Crystals of space group Pm that contain sulfur: identification of a crystal with a specified minimum optical phonon frequency

Task: among 10 crystals of space group Pm that contain sulfur, find one with a minimum optical phonon frequency of 26.7 cm⁻¹ ± 2.0 cm⁻¹. Candidates are calculated one by one with SevenNet-0 in SevenNet.

For reference, the volume per atom of each candidate, known from previous calculations, is tabulated here.

\begin{tabular}{lr}
\hline
candidate & volume per atom (Å³) \\
\hline
Cd4Hg4SeS7 & 27.1 \\
Hg4Se3S & 29.9 \\
Cd4Te2SeS & 32.1 \\
Mg3Zn2CdS6 & 22.6 \\
Cd2SeSO8 & 13.7 \\
Zn4Te2SeS & 25.7 \\
BaTiSO2 & 18.3 \\
Mg4Te2SeS & 29.4 \\
ZnBe3SO3 & 10.1 \\
MgZn4Hg3S8 & 23.0 \\
\hline
\end{tabular}

In earlier results for crystals of space group Pm that contain sulfur, the minimum optical phonon frequency is mostly lower where the volume per atom is larger. This was taken as a guide for the search among crystals of space group Pm that contain sulfur. The search begins with Mg3Zn2CdS6, which gives 55.1 cm⁻¹. To bring the value down, Hg4Se3S is calculated (volume per atom 29.9 Å³, larger): 10.6 cm⁻¹. By the linear estimate, the volume per atom should be about 27.3 Å³. Nearest among the remaining crystals: Cd4Hg4SeS7, 27.1 Å³, giving 17.3 cm⁻¹. From a straight line through the latest two points, a volume per atom of about 23.2 Å³ is expected. MgZn4Hg3S8 (23.0 Å³) is calculated next: 27.0 cm⁻¹. With this result the search ends, since this crystal is the one being looked for.